The aim of this search is to find which of 12 crystals of space group P2/m has a mean nearest-neighbour distance of 1.98 Å, within 0.03 Å. The mean nearest-neighbour distance is calculated with r2SCAN in VASP for one candidate at a time.

The following table gives the mean atomic mass of each candidate, which is known beforehand.

```
candidate	mean atomic mass (u)
TiNi2RuSi8	40.9
Sc2CuAgO4	40.7
TaW3Si8	79.8
Ta6CN5	97.3
InCdS2Cl	65.4
HfTaNb2N4	75.2
TaNbC2	74.5
ReSnTe4	135.9
TiNb7	87.3
Hf3SnO8	65.2
Ta5V	159.3
Sn6Te5Se	119.1
```

The choice was guided by a trend seen in earlier results for crystals of space group P2/m, namely that a higher mean atomic mass mostly comes with a larger mean nearest-neighbour distance.

As a starting point, HfTaNb2N4 is calculated, giving a mean nearest-neighbour distance of 2.20 Å.

With the result too high, TiNi2RuSi8 is chosen next for its lower mean atomic mass of 40.9 u. It gives 2.34 Å.

For TiNi2RuSi8, the value moved away from the target rather than towards it. The mean atomic mass therefore does not determine the outcome on its own, and the search goes on. Since the result lies above the target, the next candidate should have a lower mean atomic mass. This is Sc2CuAgO4, with 40.7 u, and its calculation gives 1.98 Å.

This value meets the target within the tolerance, so this crystal is the one being looked for.